Among 13 crystals of space group P4mm, the search looks for one with a formation energy of -1.5535 eV/atom (within 0.1000 eV/atom). Each candidate is calculated separately with r2SCAN in the unnamed plane-wave code. The following table shows the mean atomic mass of all candidates, known in advance.

```
candidate  mean atomic mass (u)
ZrTiMo2N4                    48
TaAlCoIr                    115
TiTaRe2                     150
TaAlCuAg                     95
CaTi2PbO6                    44
TaWMo2N2                     97
YbZrWO6                      60
TaAlCoCu                     83
TaAl3Rh2                     78
Ti3VCN3                      31
HfTiPb2O6                    74
Ta2CuRu                     132
TiTaNb2C4                    58
```

Earlier results for crystals of space group P4mm show that those with a higher mean atomic mass mostly have a higher formation energy. This guides the choice of candidates. The first candidate is TaAlCuAg, and its formation energy comes out as -0.0674 eV/atom. Too high, so the next choice is ZrTiMo2N4, whose mean atomic mass is lower (48 u). The result is -1.0373 eV/atom. The last result is too high, so a crystal with a lower mean atomic mass is next: Ti3VCN3, whose mean atomic mass is 31 u. It gives -1.5509 eV/atom. The search stops here, since this crystal is the one that was looked for.